Searching films with (110) faces for a desired maximum atomic spin moment

Our target is a maximum atomic spin moment of 3.20 μB, within 0.10 μB, among 14 films with (110) faces. Candidates are calculated one at a time with PBE in SIESTA 5.4.2. Structural relaxation was carried out separately, with PBEsol, ahead of these calculations. For reference, the table below lists the density of states near the Fermi level of each candidate, taken from earlier calculations.

\begin{tabular}{lrrr}
\hline
candidate & crystal structure & film & DOS within 0.2 eV of the Fermi level (states/eV per atom) \\
\hline
AlFeCo2(110) & Heusler & 8.0 Å & 0.72 \\
NiAuPd2(110) & – & 8 Å, Au at the surface & 1.35 \\
Fe2CoNi(110) & P4/mmm & 8.1 Å & 0.73 \\
NiCuPd2(110) & – & 8 Å, Cu at the surface & 1.38 \\
Mn2ZnAl(110) & P4/mmm & 7.7 Å & 0.85 \\
Mn2CoNi(110) & P4/mmm & 6.1 Å & 1.08 \\
InNi6Pd(110) & – & 8 Å, In at the surface & 1.51 \\
TiAg2Au(110) & P4/mmm & 7.1 Å & 0.80 \\
Mn2NiPd(110) & – & 8 Å, Mn at the surface & 0.54 \\
MnCrNiPd(110) & – & 8 Å, Cr at the surface & 1.07 \\
MnNi(110) & CsCl type & 6.1 Å & 0.74 \\
Mn2ZnNi(110) & P4/mmm & 8.2 Å & 0.60 \\
V2Ni3Pt3Si3Ge(110) & – & 7 Å, V at the surface & 0.82 \\
MnGa(110) & P4/mmm & 9.4 Å & 0.67 \\
\hline
\end{tabular}

We are guided by earlier results for films with (110) faces, in which a higher density of states near the Fermi level mostly came with a smaller maximum atomic spin moment.

We begin with Fe2CoNi(110), whose maximum atomic spin moment comes out at 2.97 μB.

Since the value is too low, the next candidate should have a lower density of states near the Fermi level. We chose MnGa(110), with 0.67 states/eV per atom, and found 3.19 μB.

The result falls within the tolerance, so this is the crystal the search was after.